**Selecting from crystals of space group Cm a crystal with a required band gap**

Out of 9 crystals of space group Cm, I looked for one with a band gap of 0.7 eV, within 0.1 eV. Each candidate was calculated in turn using PBEsol+D3(BJ) in SIESTA. The geometries come from an earlier relaxation with r2SCAN. The table below gives the mean atomic mass of every candidate, which was known beforehand.

| candidate | mean atomic mass (u) |
|---|---|
| Al2GaInN4 | 36.8 |
| AlIn2BAs4 | 70.9 |
| AlIn2BN4 | 40.4 |
| In5As4P | 90.5 |
| AlIn2BSb4 | 94.3 |
| Ga5As4P | 67.9 |
| Al3B5N8 | 15.4 |
| In2CdSnAs3P | 89.6 |
| AlIn2BP4 | 48.9 |

Earlier results for crystals of space group Cm show that those with a higher mean atomic mass mostly have a smaller band gap, and this was used to guide the choice of candidates.

The first candidate is AlIn2BAs4, and its band gap comes out as 0.0 eV.

The value is below the target, so the next candidate has a lower mean atomic mass. This is AlIn2BN4 (40.4 u), which gives 0.7 eV.

The result is within the tolerance of the target, which means this is the crystal being looked for. The search took two runs.